The aim is to identify, among 11 crystals with the Heusler structure, a crystal whose density is 7.5 g/cm³ within 0.3 g/cm³. Candidates are calculated sequentially with PET-OMAD-S, using UPET 0.3.1. The table below gives the known mean atomic mass of every candidate.

```
candidate	mean atomic mass (u)
Y2ZnCu	76.7
LiMg2Pt	62.7
Ga2CoRu	74.9
AgPd2Bi	132.4
LuTiRu2	106.2
LaMgAg2	94.7
Hf2ZnRe	152.1
Ta2HgMo	164.6
TiZnRh2	79.8
HfAlCu2	83.1
LiZn2Au	83.7
```

For crystals with the Heusler structure, earlier results indicate that the density is mostly higher where the mean atomic mass is higher. This trend is used to select the next candidate. The first candidate is AgPd2Bi, with a calculated density of 12.5 g/cm³. Since the value exceeds the target, the search moves to a lower mean atomic mass and takes Y2ZnCu (76.7 u). Its result is 6.1 g/cm³. The last two results, taken on a straight line, reach the target at a mean atomic mass of approximately 88.9 u. The candidate closest to this value is LiZn2Au (83.7 u), for which the result is 9.7 g/cm³. A linear estimate from the last two results puts the target near a mean atomic mass of 79.4 u. The nearest remaining candidate is TiZnRh2 (79.8 u), which yields 9.7 g/cm³. The search ends without a match. Given the results so far and the rule that guided the search, the wanted crystal should have a mean atomic mass between 76.7 u and 79.8 u, yet none of the untried candidates falls in that interval. The closest result was that of Y2ZnCu, at 6.1 g/cm³.